Among 13 crystals that contain lead, one with a minimum direct gap of 1.22 eV within 0.10 eV is the goal. We compute the minimum direct gap candidate by candidate with PBE in Quantum ESPRESSO. Before these calculations, the crystal structures had been relaxed with PBEsol. The table below lists the mean atomic mass of each candidate, which is already known.

| candidate | structure | mean atomic mass (u) |
|---|---|---|
| HfTiPb2O6 | Amm2 | 73.7 |
| SrHf2PbO6 | P4/mmm | 74.8 |
| Pb4TeSe3 | R-3m | 149.2 |
| ZrHfPb2O6 | R3m | 78.0 |
| Pb2TeS | R-3m | 143.5 |
| Pb7Bi4Se13 | C2/m | 138.0 |
| CsPbF3 | cubic perovskite | 79.4 |
| BaZr2PbO6 | Amm2 | 62.3 |
| ScNbPb2O6 | Pmm2 | 64.8 |
| TiSnPb2O6 | Amm2 | 67.7 |
| PtPbF6 | R-3m | 64.5 |
| Pb6SeS5 | P-6m2 | 123.5 |
| Pb5Te4Se | I4/mmm | 162.5 |

For crystals that contain lead, earlier results link a higher mean atomic mass to a smaller minimum direct gap in most cases, and the search relies on this link.

We begin with Pb7Bi4Se13 and obtain 0.48 eV. The value lies below the target, and Pb6SeS5, with a lower mean atomic mass of 123.5 u, comes next. The calculation yields 1.26 eV. This crystal fits the target of 1.22 eV, and the search concludes after two runs in total.